**Selecting among crystals that contain tin by mean nearest-neighbour distance**

The candidates are 10 crystals that contain tin, and the target is a mean nearest-neighbour distance of 3.199 Å, within 0.040 Å. Calculations with SevenNet-0 in SevenNet treat them one at a time.

The mean atomic mass of each candidate is already known and listed below.

```
candidate      structure  mean atomic mass (u)
SnSiO4              C2/m                    35
BaSrHfSnO6          Pmmm                    62
NiAuSn8             C222                   121
SnS2               I-42d                    61
SnSiO4           P-42_1m                    35
Sn6O               P-31m                   104
Ca2Hg3Sn            R-3m                   133
Si3GeSn2C4          P3m1                    44
HgSn3Te3Se          Amm2                   127
Ca2SiGeSn2O10         C2                    36
```

For crystals that contain tin, earlier results link a higher mean atomic mass with a larger mean nearest-neighbour distance in most cases, which indicates where to look next.

First, Ca2SiGeSn2O10 is calculated, giving a mean nearest-neighbour distance of 1.853 Å. Since the result falls short of the target, the next choice is Ca2Hg3Sn, whose mean atomic mass of 133 u is higher. It yields 3.184 Å. This is the crystal that matches 3.199 Å, found after two runs.